The question for V (bcc) is at which biaxial strain in the (110) plane its Fermi velocity reaches 4.068 ×10⁵ m/s, within 0.004 ×10⁵ m/s. We answer it with PBEsol calculations in the unnamed plane-wave code. Keep in mind that the calculations can only be done at -0.75, 0, +0.75 and +1.5 %.

First up is 0 %, giving 4.101 ×10⁵ m/s. Since the result is too high and a single run gives no direction, we add a run at +0.75 %, which gives 4.070 ×10⁵ m/s. Close enough to the target of 4.068 ×10⁵ m/s, so we are done after two runs.